The task was to find, by calculation with PW91 in VASP, the pressure at which Co3NiSi8 (R-3m) has a mean nearest-neighbour distance of 2.3072 Å within 0.0030 Å. Keep in mind that we can run it at 0, 5, 10 and 20 GPa, and at no other setting.

I started at 10 GPa, which gave 2.2676 Å.
Up to now the value is too low. It is known that pressure usually brings the atoms closer together. Following that, the search moves on to 5 GPa, where the result is 2.2854 Å.
The linear estimate from the two latest runs is about −1.1 GPa. At 0 GPa, the nearest setting available, the result was 2.3056 Å.
This result is close enough to 2.3072 Å, so no further runs are needed. The search took three runs in total.